To find the strain along [001] under uniaxial stress at which the transverse strain of ScNiSb (half-Heusler) comes to -0.251 % (within 0.050 %), I ran PET-OMat-S+D3(BJ) calculations in UPET 0.3.1. The available runs are at -2.4, -1.2, +1.2 and +2.4 %, and computing at any other setting was not possible.

A first run at +2.4 % yields -0.547 %. Here the physics helps: a crystal that is stretched in one direction usually shrinks across it. With the current value too low, the search moves to -1.2 %, giving 0.275 %.

A straight line through the last two runs reaches the target at about +1.1 %. The nearest available setting is +1.2 %, which gives -0.280 %. That matches -0.251 % within tolerance, so the search is done.

If you want to check the numbers, every run is in the table below, in the order of the steps above.

```
strain (%)  transverse strain (%)
2.4                        -0.547
-1.2                        0.275
1.2                        -0.280
```